**Finding the biaxial strain in the (001) plane that gives Fe2Co2NiPt (P4mm) a set in-plane stress**

The task: find the biaxial strain in the (001) plane that gives Fe2Co2NiPt (P4mm) an in-plane stress of -2.96 GPa, within 0.30 GPa. We calculate with PBE in VASP. Only a fixed set of settings is available: -2.4, -1.2, +1.2 and +2.4 %.

The first run, at +1.2 %, gives 1.88 GPa. Here more stretching needs more tensile stress. Our result is too high, so -1.2 % is the sensible next step. It yields -1.80 GPa. We draw a straight line through the last two results. It hits the target near -2.0 %. We run at -2.4 %, the closest setting, and get -3.07 GPa. This lies within the tolerance of the target, so the search ends.